Search over pressure for a wanted density of Zn (hcp)

The aim of this search is to find the pressure at which the density of Zn (hcp) reaches 8.0 g/cm³, within 0.1 g/cm³. Each setting is checked by a calculation with PBEsol in Quantum ESPRESSO. Runs are possible only at the following settings: 0, 4, 8 and 12 GPa.

A first calculation at 0 GPa yields 7.7 g/cm³. The latest result is too low. The next setting is taken from the side indicated by the fact that pressure raises the density, so the search proceeds to 4 GPa, where the value is 8.0 g/cm³. This meets the target within the allowed tolerance, and the search ends with two runs in total.